**Crystals that contain barium with a prescribed band gap**

Problem: which of 10 crystals that contain barium has a band gap of 5.50 eV, within 0.10 eV? The band gap is calculated with HSE06@PBE in GPAW, one candidate at a time. The crystal structures had been relaxed with r2SCAN beforehand. The candidates, with their known mean atomic mass:

| candidate | structure | mean atomic mass (u) |
|---|---|---|
| BaIF | P4/nmm | 94.41 |
| Ba2ZnB2O6 | R-3m | 41.60 |
| Ba3SrTaNbO9 | P3m1 | 61.16 |
| Ba2MgB2O6 | R-3m | 37.87 |
| BaS | rock salt | 84.70 |
| BaSrHf2O6 | P4/mmm | 67.79 |
| Ba2HI2F | P2_1/m | 91.41 |
| BaZr2PbO6 | Pmm2 | 62.30 |
| BaCdAsF | P4/nmm | 85.92 |
| Ba2WTeO8 | I-4 | 59.51 |

In earlier results for crystals that contain barium, the mean atomic mass and the band gap mostly move in opposite directions: a higher mean atomic mass, a smaller band gap. This trend guides the search among the candidates.

First candidate: Ba2HI2F, with 4.44 eV. The value is below the target. The next candidate, BaSrHf2O6, has a lower mean atomic mass of 67.79 u and yields 5.45 eV. The result is within the tolerance, so this is the crystal that was looked for.